Finding the strain along [0001] under uniaxial stress that gives Pt (hcp) the wanted volume per atom

The volume per atom of Pt (hcp) depends on the strain along [0001] under uniaxial stress. Target: 15.60 Å³, tolerance 0.01 Å³. Each run is a PBE calculation in Quantum ESPRESSO 7.5. We can run at -1.5, -0.75, 0, +0.75 and +1.5 % and at no other setting.

The first run is at 0 %. It gives 15.69 Å³. The last result was too high. The next step follows because stretching a crystal usually gives it more volume. It is -0.75 %, which gives 15.64 Å³.

A linear estimate puts the target near -1.35 %. The run at -1.5 %, the nearest available, gives 15.60 Å³. The result is close enough to 15.60 Å³. The search ends here, after three runs.